I look among 13 crystals that contain tungsten for one with a density of 7.65 g/cm³, within 0.20 g/cm³. Each candidate is calculated separately with PET-OMat-S+D3(BJ) in UPET 0.3.1. I list the known mean atomic mass for each candidate here.

\begin{tabular}{lrr}
\hline
candidate & structure & mean atomic mass (u) \\
\hline
WMoSeS3 & P3m1 & 75.8 \\
WMoTe4 & Cm & 131.7 \\
WTeSe & P-6m2 & 130.1 \\
WSeS & C2/m & 98.3 \\
TiWO5 & I4mm & 44.5 \\
ZrW2O8 & P-3m1 & 53.4 \\
W4SeS7 & P3m1 & 86.6 \\
BaSrMnWO6 & F-43m & 56.0 \\
W2MoSe2S4 & P3m1 & 83.3 \\
W2SeS3 & Pmn2\_1 & 90.5 \\
WMo3Se3S5 & Pm & 72.4 \\
In6WO12 & R-3 & 56.0 \\
WMoSi4 & P2 & 65.4 \\
\hline
\end{tabular}

Earlier results for crystals that contain tungsten show that those with a higher mean atomic mass mostly have a higher density. I use this to choose the next candidate.

Starting with WTeSe, I find 9.77 g/cm³. The result is above the target. I therefore choose W2SeS3, with a lower mean atomic mass of 90.5 u, and get 8.25 g/cm³. The last two results, joined by a straight line, point to a mean atomic mass of about 74.9 u. I pick WMoSeS3, the nearest remaining candidate with 75.8 u, which gives 6.96 g/cm³. I draw a straight line through the last two points and read off a mean atomic mass of about 83.7 u. Among those left, W2MoSe2S4 (83.3 u) is nearest, and I get 7.56 g/cm³. It matches the target of 7.65 g/cm³ within the tolerance, so this is the crystal I was looking for.